Which of 14 crystals that contain zirconium has a formation energy of -1.061 eV/atom within 0.050 eV/atom? To answer this, candidates were calculated one after another using PBE+D3(BJ) as implemented in GPAW 26.7.0.

The mean nearest-neighbour distance of each candidate, as known from earlier calculations, is listed in the table below.

```
candidate    structure  mean nearest-neighbour distance (Å)
ZrVSe2S2            Pm                                 2.46
ZrSnSe2S2           Cm                                 2.60
ZrHfTe2Se2          Pm                                 2.73
ZrHf2SnTe8        P2/m                                 2.88
ZrHf3Te4Se4         Cm                                 2.74
ZrBrN             Pmmn                                 2.34
ZrWTe2Se2         P2/m                                 2.66
ZrHf2S6           C2/m                                 2.54
Zr2TiSnTe8        P2/m                                 2.82
ZrS2            P6_3mc                                 2.55
ZrHfP2Cl2           Pm                                 2.56
Zr3TiTe8          P2/m                                 2.83
ZrHfCl6           P312                                 2.51
ZrVS4            P-6m2                                 2.47
```

The choice of the next candidate draws on earlier results for crystals that contain zirconium, in which a larger mean nearest-neighbour distance was mostly accompanied by a higher formation energy.

The first calculation, for ZrHfCl6, yields a formation energy of -1.811 eV/atom. This is too low, so a crystal with a larger mean nearest-neighbour distance was chosen next: Zr2TiSnTe8, with a mean nearest-neighbour distance of 2.82 Å. It gives -0.609 eV/atom. Joining the last two points by a straight line suggests a mean nearest-neighbour distance of roughly 2.70 Å. We therefore calculated ZrHfTe2Se2 (2.73 Å), the closest of those left, obtaining -1.096 eV/atom. This crystal meets the requirement, and no further candidates were examined.